# Screening effective electron masses of crystals that contain yttrium

Goal: find, among 14 crystals that contain yttrium, a crystal whose effective electron mass is 0.33 mₑ within 0.04 mₑ. Calculations use WC in SIESTA 5.4.2, one candidate at a time.

From earlier runs, the band gap of each candidate is as follows.

```
candidate  structure  band gap (eV)
YInN2            R3m            0.7
Y2GaN3        I4/mmm            0.6
YSc2InN4        P2/m            0.7
LaYAl2O6         R32            4.5
LuYO3         I4/mcm            1.9
YIn2N3         P-3m1            0.8
LiYF4         I4_1/a            8.0
Li2LuYF8         I-4            7.6
Na2YTe2F        Cmmm            0.8
Y2ScAlO6        C2/m            4.2
KYHf2S6         Amm2            0.5
YAl2InN4        P2/m            1.2
Y2AlInN4        P3m1            1.1
LaYAl2O6        Imm2            4.1
```

Guiding the choice: in earlier results for crystals that contain yttrium, those with a larger band gap mostly had a larger effective electron mass.

YSc2InN4 is calculated first and gives 0.27 mₑ. With the value too low, Y2AlInN4 comes next for its larger band gap of 1.1 eV, and it gives 0.17 mₑ. Against expectation, Y2AlInN4 lands further from the target. Clearly band gap is not the only factor, and the search continues. With the value too low, LuYO3 comes next for its larger band gap of 1.9 eV, and it gives 1.07 mₑ. The linear estimate from the last two results is a band gap of about 1.2 eV. Of the crystals left, YAl2InN4, at 1.2 eV, is nearest, and it gives 0.30 mₑ. This is the crystal we were looking for, so the search stops here.